Matching a target transverse speed of sound within a set of crystals that contain gold

In this exercise, we search 11 crystals that contain gold for one with a transverse speed of sound of 2.8 km/s, to within 0.1 km/s. Each candidate is calculated separately with SevenNet-l3i5 in SevenNet.

For each candidate, the volume per atom is known from earlier calculations, as shown in the table.

```
candidate    structure  volume per atom (Å³)
Ag4Au4Sn          Imm2                 18.72
AuPt            P4/mmm                 16.74
Al2CuAuO4        P-6m2                 10.88
Ag3AuSn4          Cmce                 23.82
LaScAu2O4         C2/m                 16.95
Ni3Ag2AuSn2       Pmm2                 15.96
Ag2Au6Sn          Imm2                 18.77
AlAgAu             R3m                 17.29
CdAuP3            C2/m                 20.60
LaGaAu2O4         C2/m                 16.12
Al4Ag3AuO8        Imm2                 11.46
```

Earlier results for crystals that contain gold show that those with a larger volume per atom mostly have a lower transverse speed of sound. We use this to guide the choice.

1. For AuPt, our first candidate, the calculation gives 1.4 km/s.
2. We need a higher result, which points to a smaller volume per atom. Al2CuAuO4, with 10.88 Å³, gives 3.0 km/s.
3. A linear estimate gives a volume per atom of about 11.61 Å³ for the target. The nearest remaining candidate is Al4Ag3AuO8 (11.46 Å³), which gives 2.9 km/s.

We are within the tolerance now, so the search stops here with this crystal after three runs.